Which of these 9 crystals that contain cadmium has an effective electron mass of 0.067 mₑ, within 0.008 mₑ? I calculated the effective electron mass one candidate at a time with LDA in CP2K. We already have the band gap for all candidates from earlier calculations:

| candidate | band gap (eV) |
|---|---|
| ZnCd3Te4 (Cm) | 0.7 |
| Mg2ZnCdTe4 (Pm) | 1.4 |
| MgCdSe2 (P-4m2) | 1.3 |
| Cd6SeS5 (P3m1) | 0.6 |
| ZnCdSn2O6 (R3) | 1.2 |
| Cd6Te2SeS3 (Pmm2) | 0.4 |
| ZnCdBr2Cl2 (Cm) | 2.9 |
| Mg3CdF8 (Cmmm) | 4.6 |
| Na2CdSe2 (Ibam) | 1.2 |

Past results on crystals that contain cadmium point one way. A larger band gap usually comes with a larger effective electron mass, and that helps decide what to try.

Candidate 1 is MgCdSe2, with an effective electron mass of 0.115 mₑ. The result is above the target, so the next candidate should have a smaller band gap. ZnCd3Te4 has 0.7 eV and comes out at 0.065 mₑ. This result fits, so this crystal is the answer and the search ends.